The question considered is which of 9 crystals of space group P31m reaches a band gap of 1.5 eV, with a tolerance of 0.2 eV. The band gap is computed candidate by candidate, with LDA in SIESTA 5.4.2. The geometries used here were obtained from an earlier relaxation with PBEsol.

Listed below is the mean atomic mass of each candidate, which is known beforehand.

| candidate | mean atomic mass (u) |
|---|---|
| Mg3Zn3CdHg5S12 | 73.7 |
| Al5InAs6 | 58.3 |
| Al5GaN6 | 24.1 |
| FeCo3Ni3Pd2 | 69.1 |
| Al2Ga3InSb6 | 92.4 |
| Mg2Zn3CdO6 | 37.8 |
| TiOsSb | 120.0 |
| AlB5N6 | 13.8 |
| SiGe5C6 | 38.6 |

In earlier results for crystals of space group P31m, the band gap was mostly smaller when the mean atomic mass was higher. This tendency is used to select among the candidates. For Mg3Zn3CdHg5S12, the first crystal calculated, the band gap is 0.8 eV. This result is too low. A crystal with a lower mean atomic mass is therefore next. This is Al5InAs6, with a mean atomic mass of 58.3 u. It gives 1.5 eV. This value lies within the tolerance, which identifies the crystal sought. The search stops after two runs.